We ask at which thickness of a film with (001) faces the work function of TiSi2 (Cmcm) reaches 4.498 eV, within 0.009 eV, and answer with PBE calculations in VASP. Runs are available at 3.6, 5.4, 7.2 and 9 Å and at no other setting, so the answer must be one of these.

The first run, at 3.6 Å, gives 4.330 eV. Our first choice is the setting at one end of the range, and the result is too low. Only one side is left to search. We continue with 7.2 Å, which gives 4.429 eV. The value approaches the target but does not reach it. At 9 Å, further along, we get 4.503 eV. This result meets the target within the tolerance, and the search ends.